This search finds the biaxial strain in the (100) plane that brings the in-plane stress of Ti3VO8 (C2/m) to 3.6 GPa, with a tolerance of 0.4 GPa. All runs were done with MACE-MPA-0 in MACE. Only the settings -1.5, -0.75, +0.75 and +1.5 % can be used here, so any value in between has to be judged from these runs.

Starting at -1.5 %, we obtain -4.2 GPa.
The current value is too low, and more stretching needs more tensile stress. This points to +0.75 % as the next setting. The run gives 2.2 GPa.
Drawing a straight line through the last two results, the target falls at about +1.24 %. The nearest setting we can use is +1.5 %. It gives 4.4 GPa.
This search finds no acceptable setting. The results for the adjacent settings +0.75 % and +1.5 % lie on either side of 3.6 GPa, and both fall outside the tolerance. +1.5 % is closer, with 4.4 GPa. By linear interpolation, the target corresponds to roughly +1.23 %.

The table below lists all runs described above, in the order in which they were made.

```json
[
  {"strain (%)": -1.5, "in-plane stress (GPa)": -4.2},
  {"strain (%)": 0.75, "in-plane stress (GPa)": 2.2},
  {"strain (%)": 1.5, "in-plane stress (GPa)": 4.4}
]
```